Sought: the pressure that brings the lattice parameter c of TiMoS4 (P-6m2) to 11.396 Å, within 0.030 Å. Each run uses PBE+D3(BJ) in GPAW. The available settings are 0, 2, 4 and 6 GPa. No other setting can be run.

The first run, at 0 GPa, gives 11.859 Å. It is known that pressure usually shortens the lattice parameters. Because the current value is too high, the next run used 2 GPa and obtained 11.573 Å. The last two runs, joined by a straight line, point to about 3.2 GPa. At 4 GPa, the nearest available setting, the result is 11.381 Å. That result is within the tolerance, and the search stops after three runs.